For AlGaIn2Sb4 (Cm), the lattice parameter a is to be brought to 4.41 Å within 0.01 Å by choosing the share of Ga replaced by B. Runs use MACE-MPA-0 in MACE. The choice is restricted to 0, 33.3, 66.7 and 100 %.

The search begins at 33.3 %, which gives 4.47 Å. Too high. The direction is not yet known, so a second run is made at 100 %. It gives 4.32 Å. A straight line through the last two runs reaches the target at about 60 %. The nearest available setting, 66.7 %, gives 4.40 Å. The result is within the tolerance. The search is complete after three runs.